The task is to find, among 10 crystals of space group Pm, a crystal whose band gap is 1.3 eV within 0.1 eV. Each candidate is computed in turn with PBEsol in VASP. Structural relaxation was not part of these runs: it had been done before with PBE.

For every candidate, the mean atomic mass is known in advance:

| candidate | mean atomic mass (u) |
|---|---|
| HfTa3Si4 | 104 |
| ZrHf6TiC2N6 | 82 |
| Zn5Ge3O8 | 42 |
| NiPt3Si2Ge2 | 106 |
| La2LuScO6 | 59 |
| Zr3VB4 | 46 |
| IrRu7Si6Ge2 | 76 |
| Ge3Sn3N8 | 49 |
| Si7SnC8 | 26 |
| Cd2SeS | 84 |

Since earlier results for crystals of space group Pm show that a higher mean atomic mass mostly comes with a smaller band gap, the mean atomic mass serves as a guide.

To start, we take ZrHf6TiC2N6, which gives 0.0 eV.

As the value falls short of the target, the next candidate should have a lower mean atomic mass. This is Ge3Sn3N8, at 49 u, which gives 0.5 eV.

To bring the value up, the next candidate has a lower mean atomic mass: Si7SnC8 (26 u). It returns 1.4 eV.

With this crystal the search ends after three runs.